The lattice parameter c of MgBi2O6 (P4_2/mnm) should come to 9.443 Å, within 0.010 Å. The share of Bi replaced by As that achieves this is sought with HSE06 in the unnamed plane-wave code. The available settings are 0, 6.25, 12.5 and 25 %, and nothing in between can be run.

At 12.5 %, the first result is 9.542 Å. The value exceeds the target. To find the direction, a second run is made at 0 %. Result: 9.683 Å. By a linear estimate, the target lies near 21.3 %. The next run uses the nearest setting, 25 %, and returns 9.438 Å. With 9.438 Å, the run at 25 % meets the target. This took three runs in all.